**Finding the share of Se replaced by S that gives Bi2Sb2Te3Se3 (single layer) a chosen maximum zone-centre vibration frequency**

Using MACE-MPA-0+D3(BJ) in MACE 0.3.16, we vary the share of Se replaced by S for Bi2Sb2Te3Se3 (single layer) until its maximum zone-centre vibration frequency comes to 201.2 cm⁻¹, within 3.0 cm⁻¹. Only the settings 0, 33.3, 66.7 and 100 % are available for runs.

Our first run is at 66.7 %. It yields 243.4 cm⁻¹.

The result lies too high. A single run shows no direction, so we add one at 33.3 %, giving 240.2 cm⁻¹.

Still short of the target, so we move on to 0 %, which gives 201.7 cm⁻¹.

This meets the target of 201.2 cm⁻¹ within the tolerance, so no further runs are needed. In total the search took three runs.